## Finding a target ionisation energy among films that contain strontium

The question here was which of the 11 films that contain strontium reaches an ionisation energy of 6.90 eV to within 0.10 eV. I used r2SCAN in the unnamed plane-wave code and calculated the candidates one after the other. From earlier calculations, I already knew the band gap of each candidate. These values are listed here:

\begin{tabular}{lrrr}
\hline
candidate & crystal structure & film & band gap (eV) \\
\hline
Sr2ZrTiO6(100) & I4/m & 5.6 Å & 4.05 \\
Sr2Au2AsP(11-20) & P-6m2 & 4.4 Å & 0.93 \\
Sr2TiO4(100) & I4/mmm & 3.9 Å & 3.41 \\
SrCaCu2P2(11-20) & P-3m1 & 4.0 Å & 1.08 \\
Sr2ScBiO6(11-20) & R-3 & 5.8 Å & 1.83 \\
SrF2(110) & fluorite & 8.2 Å & 6.37 \\
SrCl2(100) & Pnnm & 6.6 Å & 5.84 \\
Sr10Br2N5F3(001) & – & 13 Å, Br at the surface & 1.37 \\
SrTa2O6(11-20) & P-31m & 5.3 Å & 4.93 \\
SrAlGaSe4(101) & P4/nbm & 12.0 Å & 2.32 \\
Ba6Sr5Pb4S15(100) & – & 11 Å, Pb at the surface & 1.47 \\
\hline
\end{tabular}

Since earlier results for films that contain strontium show that a larger band gap mostly means a higher ionisation energy, I used the band gap to decide where to look next. The first candidate I calculated was Ba6Sr5Pb4S15(100), and its ionisation energy came out as 4.93 eV. The value was too low. I therefore picked Sr2ZrTiO6(100), with a larger band gap of 4.05 eV, and got 5.65 eV. This was too low, so I chose a crystal with a larger band gap next: SrCl2(100), whose band gap is 5.84 eV. It gave 7.78 eV. A straight line through the last two results puts the target at a band gap of about 5.10 eV. Of the candidates left, SrTa2O6(11-20) (4.93 eV) comes nearest, and it gave 6.93 eV. This crystal is the one I was looking for, so the search ended there.